We look for the pressure that brings the c-axis Drude plasma energy of Os (hcp) to 9.71 eV within 0.01 eV, calculating with r2SCAN in the unnamed plane-wave code. Within this protocol, a run can be made at each of 0, 1.5, 3, 4.5 and 6 GPa, and at no setting outside this list.

A first calculation at 0 GPa returns 9.59 eV. The starting setting was the most extreme one available, and the value it produced was too low. It follows that the answer must lie among the settings on one side only. The next step therefore takes 1.5 GPa, with the result 9.62 eV. Assuming a straight-line dependence through the last two runs, the target would be met at about 6.0 GPa. At 6 GPa, the nearest available setting, the result is 9.71 eV. The result lies close enough to the target of 9.71 eV, and the search stops after three runs.